Which biaxial strain in the (001) plane gives MgSn5O6 (P4mm) the wanted minimum direct gap

At which biaxial strain in the (001) plane does the minimum direct gap of MgSn5O6 (P4mm) come to 2.08 eV, within 0.01 eV? This was answered with HSE06@PBE calculations in GPAW. Before these calculations, the structures were relaxed with r2SCAN+D3(BJ). Runs were possible only at -2, -1, 0, +1 and +2 %.

Run 1 was made at −2 % and gave 1.89 eV. Run 1, at the end of the range, fell short of the target. The search therefore continued on the one remaining side with −1 %, which gave 1.94 eV.

A straight line through the last two runs reached the target at about +1.8 %. The nearest available setting, +2 %, gave 2.09 eV. That met the target of 2.08 eV within the tolerance, which closed the search.

The runs were carried out in the following order.

```
strain (%)	minimum direct gap (eV)
-2	1.89
-1	1.94
2	2.09
```